### A target mean nearest-neighbour distance among crystals of two elements

The task is to identify which of 14 crystals of two elements reaches a mean nearest-neighbour distance of 2.954 Å within 0.020 Å. Calculations with PET-OMat-S in UPET treat one candidate at a time.

For all candidates, the mean atomic mass is already available, as listed below.

```
candidate	structure	mean atomic mass (u)
Cu3Bi	Pmmn	100
BeO	P4_2/mnm	13
In5Bi3	I4/mcm	150
Ge3Sn	Cmcm	84
CoPd	Pmmn	83
CuAg2	I4/mmm	93
AsTe	rock salt	101
Mn3Ga	P6_3/mmc	59
Ga4Ag	Ccce	77
SiSn	C2/m	73
Ti2Cu	I4/mmm	53
Al4Ni	I4/mmm	33
Nb15In	Pm-3m	94
Cu2Sn3	P6_3/mmc	97
```

For crystals of two elements, earlier results indicate that the mean atomic mass and the mean nearest-neighbour distance mostly rise together: a higher mean atomic mass tends to accompany a larger mean nearest-neighbour distance. The choice of candidates follows this.

The first candidate is Cu2Sn3, with a mean nearest-neighbour distance of 2.673 Å.

The result lies below the target. The search therefore moves to Cu3Bi, whose mean atomic mass is higher at 100 u, and obtains 2.595 Å.

The calculation for Cu3Bi did not bring the result closer to the target, which shows that factors other than the mean atomic mass play a part. The search goes on. Because the result is too low, In5Bi3 is calculated next. Its mean atomic mass of 150 u is higher, and it yields 3.260 Å.

The result lies above the target. The search therefore moves to AsTe, whose mean atomic mass is lower at 101 u, and obtains 2.963 Å.

This crystal fulfils the condition, which concludes the search.